I wanted to find the share of S replaced by Se at which the volume per atom of BaAg2GeS4 (I-42m) reaches 26.90 Å³, within 0.20 Å³, using r2SCAN calculations in VASP 6.6.1. The available settings are limited to 0, 25, 50, 75 and 100 %, and I have no runs at any other value.

Starting point: 75 %, result 26.09 Å³. With the value too low and only one run done, I chose 50 % as a probe. It gave 25.26 Å³. A straight line through the last two runs reaches the target at about 99 %. The nearest available setting is 100 %, which gave 26.89 Å³. The result lies within the tolerance of the target, so no further runs are needed.

All of the runs above are summarized in the following table, in chronological order.

```
share replaced (%)  volume per atom (Å³)
75                                 26.09
50                                 25.26
100                                26.89
```